In this exercise, the strain along [11-20] under uniaxial stress is varied until the density of Ga4TeSe3 (P3m1) lies within 0.006 g/cm³ of 4.940 g/cm³. The density is calculated with vdW-DF-cx in SIESTA. The settings that can be run are -2.4, -1.2, 0, +1.2 and +2.4 %, and nothing in between.

We start at 0 % and obtain 5.007 g/cm³. So far the result is too high, and it is known that stretching a crystal usually lowers its density. The search therefore continues with +1.2 % and obtains 4.974 g/cm³. Next, a linear estimate from the last two runs gives about +2.4 %, so the run is made at +2.4 %. It gives 4.941 g/cm³. That is close enough to 4.940 g/cm³ to lie within the tolerance, so the search stops after three runs.